# Finding the share of Sc replaced by Al that gives YSc2N3 (Pmmm) a target maximum zone-centre vibration frequency

This workflow looks for the share of Sc replaced by Al that brings the maximum zone-centre vibration frequency of YSc2N3 (Pmmm) to 612.2 cm⁻¹, with a tolerance of 6.0 cm⁻¹. The calculations use PET-OMat-S in UPET 0.3.1. Only the settings 0, 25, 50, 75 and 100 % can be computed.

A first run is made at 25 %. It gives 659.5 cm⁻¹.

The value so far is too high, but one run gives no direction. A second run at 0 % gives 608.2 cm⁻¹.

That is close enough to the target of 612.2 cm⁻¹, and the search stops after two runs.